Worked example: the biaxial strain in the (001) plane at which HfTiO4 (Cmmm) reaches a given minimum direct gap

For HfTiO4 (Cmmm) we seek the biaxial strain in the (001) plane that brings its minimum direct gap to 4.41 eV, allowing a tolerance of 0.01 eV. The calculations are run with GLLB-SC in GPAW. All geometries were taken from earlier relaxations with PBEsol. The calculations can be carried out only at the following settings: -1.6, -0.8, 0, +0.8 and +1.6 %.

A first calculation at 0 % yields 4.37 eV. The result falls short of the target, and one run gives no sense of direction, so the next trial is at +1.6 %. It returns 4.29 eV. From a linear estimate, about -0.80 % should hit the target. The closest available setting is -0.8 %, and its result is 4.42 eV. This is within the tolerance, so the search stops here.

All of the calculations discussed so far are summarised below, in the order in which they were made.

```
strain (%),minimum direct gap (eV)
0,4.37
1.6,4.29
-0.8,4.42
```